Which of 9 crystals that contain strontium has a refractive index of 2.38, to within 0.03? We calculate the refractive index with PBEsol in VASP 6.6.1, one candidate at a time. The band gap of each candidate is known from earlier calculations and is listed below.

| candidate | structure | band gap (eV) |
|---|---|---|
| NaSrCO3F | P-6m2 | 3.553 |
| BaSrF4 | R-3m | 6.688 |
| SrMgC4 | Cmmm | 1.709 |
| Sr2PCl | R-3m | 1.325 |
| Ba2SrO3 | Cmcm | 2.563 |
| Sr6ZrO8 | Fm-3m | 3.777 |
| SrHfO3 | Amm2 | 3.715 |
| K2SrTa2O7 | I4/mmm | 2.029 |
| Sr2NbBiO6 | I4/m | 2.114 |

We let earlier results for crystals that contain strontium guide the choice. In those, a larger band gap mostly came with a lower refractive index. The first candidate is SrMgC4, and its refractive index comes out as 1.93. This is too low, so we turn to a crystal with a smaller band gap: Sr2PCl, whose band gap is 1.325 eV. It gives 2.36. This is the crystal we were looking for, and the search ends here after two runs.